Pressure as a means of setting the volume per atom of Mo (bcc)

Calculations with PET-MAD-S 1.6 in UPET 0.3.1 are used to locate the pressure at which the volume per atom of Mo (bcc) reaches 14.19 Å³ to within 0.08 Å³. Runs are limited to 0, 5, 10 and 20 GPa, and no intermediate settings are available.

Starting at 0 GPa, we obtain 15.81 Å³. So far the value is too high. It is known that pressure lowers the volume per atom. The search therefore moves to 5 GPa, which gives 15.36 Å³. From the last two runs, a linear estimate puts the target at roughly 18.0 GPa. The run at 20 GPa, the nearest available setting, gives 14.17 Å³. With this, the target of 14.19 Å³ is met within the tolerance, and the search stops here.

For reference, every run discussed so far is summarised below, in the order in which it was made.

| pressure (GPa) | volume per atom (Å³) |
|---|---|
| 0 | 15.81 |
| 5 | 15.36 |
| 20 | 14.17 |